The elastic constant C12 of crystals of space group R3m that contain palladium and the search for a specified value

Calculations with PET-OMat-S, performed in UPET 0.3.1 for one candidate at a time, are used to find which of 12 crystals of space group R3m that contain palladium has an elastic constant C12 of 136.8 GPa to within 4.0 GPa. The candidates and their formation energy, as known from earlier calculations, are given in the table below.

```
candidate    formation energy (eV/atom)
FeCo2Pd2                         0.0440
Ti2AlPd2P                       -0.5977
CoNi2Pd                          0.0744
TiCoPd3Si10                     -0.2781
Fe2CoPd                          0.0854
In3Pd3Sn2                       -0.2519
Li4In2CoPd                      -0.2677
FeCoNiPd                         0.0549
Y2Pd2BiSb                       -1.0212
V2NiPdSi2                       -0.0372
Co2NiPd2                         0.0645
PdSnSb2                         -0.0623
```

Since earlier results for crystals of space group R3m that contain palladium show a higher elastic constant C12 mostly where the formation energy is higher, the candidates are chosen with this in view.

For TiCoPd3Si10, the first candidate, the elastic constant C12 comes out as 93.3 GPa. As the result falls short of the target, the next candidate should have a higher formation energy. Fe2CoPd, at 0.0854 eV/atom, is chosen and yields 132.8 GPa. Accordingly, this is the crystal sought, and the search is concluded.